**VWSi2Ge2 (P4/mmm): strain normal to the plane controlled by biaxial strain in the (001) plane**

Target: a strain normal to the plane of -0.724 % ± 0.090 % for VWSi2Ge2 (P4/mmm). Setting varied: biaxial strain in the (001) plane. Method: r2SCAN, run in VASP. The accessible settings are limited to -2, -1, +1 and +2 %.

The search starts at -1 %, which gives 0.433 %.

+2 % is chosen next, because the value is too high and a crystal that is stretched in a plane usually gets thinner across it. It gives -0.772 %. That is within the tolerance. The search stops here, after two runs.